### Screening of crystals that contain nickel for a specified Debye temperature

The question is which of 13 crystals that contain nickel has a Debye temperature of 385.9 K, within 7.0 K. The Debye temperature is calculated with PET-OMat-S in UPET 0.3.1, one candidate at a time. For all candidates, the mean atomic mass is known beforehand, as shown below.

| candidate | mean atomic mass (u) |
|---|---|
| MnFeNi3Cu3 (P-4m2) | 60 |
| NiIrRu2Si8 (P2/m) | 56 |
| Li4NiHg2Sn (R3m) | 76 |
| TiNiSi2 (Pmmn) | 41 |
| ZrNi6Si4 (P-6m2) | 51 |
| TiNiRuW (P4mm) | 98 |
| Fe5NiGeSn (Amm2) | 66 |
| CoNi2RuSi8 (Cmmm) | 42 |
| InNi2Cu (I4/mmm) | 74 |
| GaNi6Si2 (P-62m) | 53 |
| NiPd (WC type) | 83 |
| Ni2PtRu2Si10 (R3m) | 53 |
| TaNi6Ir2Si3 (Pm) | 83 |

The choice was guided by earlier results for crystals that contain nickel, in which a higher mean atomic mass usually accompanied a lower Debye temperature.

For Li4NiHg2Sn, the first crystal calculated, the Debye temperature is 210.2 K.

The result lies below the target, and the search moves to a lower mean atomic mass. For TiNiSi2 (41 u) the calculation yields 489.7 K.

Too high a value calls for a higher mean atomic mass, so Fe5NiGeSn, with 66 u, follows and gives 358.1 K.

From the last two results, a linear estimate points to a mean atomic mass of about 61 u. Among the crystals not yet calculated, MnFeNi3Cu3 lies nearest, at 60 u, and gives 399.8 K.

The search ended without a match. Taken together, the results and the rule that guided the search place the sought crystal at a mean atomic mass between 60 u and 66 u, yet none of the remaining candidates falls within that interval. The closest value obtained was that of MnFeNi3Cu3, at 399.8 K.